Take CuSn (NiAs type). Which strain along [0001] under uniaxial stress gives it a uniaxial stress of −1.3 GPa, to within 0.3 GPa? We'll find out by running PBEsol in VASP. Runs are possible at -2, -1, +1 and +2 %. That's the full list.

First run: +2 %. Result: 2.5 GPa. The last value was too high. We know more stretching needs more tensile stress. That tells us the side to search. −1 % is next, and it gives −1.4 GPa. That is within the tolerance. We stop here. Interpolating between runs, exactly −1.3 GPa would come at roughly −0.92 %.